At what share of Sb replaced by Bi does the Poisson's ratio of Mg3Sb2 (P-3m1) reach 0.3180 within 0.0007? Runs with PBEsol in VASP 6.6.1 settle this. Calculations are available only at 0, 25, 50 and 100 %, so the answer must be chosen from these settings.

The search begins at 100 % with a value of 0.3273.

The value from the first run, made at a limiting setting, exceeds the target. The search therefore continues on the only side left, where 50 % gives 0.3181. The target of 0.3180 is thereby reached within the tolerance, after two runs in total.